# Search over thickness of a film with (11-20) faces for a chosen mean nearest-neighbour distance of TaC (WC type)

We want the thickness of a film with (11-20) faces at which TaC (WC type) has a mean nearest-neighbour distance of 2.14 Å, to within 0.01 Å. To find it we run PBEsol in VASP 6.6.1 at several settings. Runs are possible only at 6, 7.6, 9.1 and 10.6 Å.

A first calculation at 6 Å yields 2.11 Å. Because the first run already used an extreme setting and its value was too low, the search can only move in one direction. We tried 9.1 Å next, which gives 2.16 Å. Since the results at 6 Å and 9.1 Å bracket the target, we pick 7.6 Å, which lies between them, and get 2.14 Å. That meets the target of 2.14 Å within the tolerance, so no further runs are needed.